### Adjusting biaxial strain in the (001) plane to bring MgSc4ZnSe8 (F-43m) to a target mean nearest-neighbour distance

Question: at which biaxial strain in the (001) plane does the mean nearest-neighbour distance of MgSc4ZnSe8 (F-43m) reach 2.5662 Å, within 0.0005 Å? I answer it with r2SCAN calculations in VASP. The settings available to me are -0.5, 0, +0.5 and +1 %, and no others.

First run at -0.5 %: 2.5619 Å.
Stretching a crystal usually moves its atoms apart. With the current value too low, that points me to 0 %, and the run there gives 2.5663 Å.
Close enough to 2.5662 Å. I stop the search after two runs.
From interpolation between the runs, 2.5662 Å itself would fall at about -0.011 %.